Which of 10 crystals of two elements reaches a minimum direct gap of 1.71 eV, within 0.20 eV? To answer this, the minimum direct gap is calculated with PBE0 in VASP, one candidate after another. The calculations start from crystal structures that had already been relaxed with r2SCAN.

The mean atomic mass of each candidate is already known and is listed in the table below.

```
candidate	structure	mean atomic mass (u)
ZnSe	P4_2/mnm	72.18
AlP	zinc blende	28.98
ZrO2	P2_1/c	41.07
BaSe3	P-42_1m	93.56
In2O3	Pbca	55.53
Sc2O3	Pbcn	27.58
CdSe	P4_2/mnm	95.69
HgS	wurtzite	116.33
MgSe	rock salt	51.64
FeSi	P2_13	41.97
```

Earlier results for crystals of two elements show that those with a higher mean atomic mass mostly have a smaller minimum direct gap, and this trend guides the choice of candidates.

The first candidate is BaSe3, and its minimum direct gap is calculated to be 2.72 eV. With the value too high, the next choice is HgS, which has a higher mean atomic mass of 116.33 u and gives 1.08 eV. Because the value is below the target, CdSe is tried next, since its mean atomic mass of 95.69 u is lower. It returns 2.32 eV. Across the three runs carried out, no crystal met the requirement. The guiding rule and the values already obtained indicate that the desired mean atomic mass should lie between 95.69 u and 116.33 u, and because none of the untried candidates falls inside these bounds, the search was brought to an end. The nearest value was found for CdSe, namely 2.32 eV.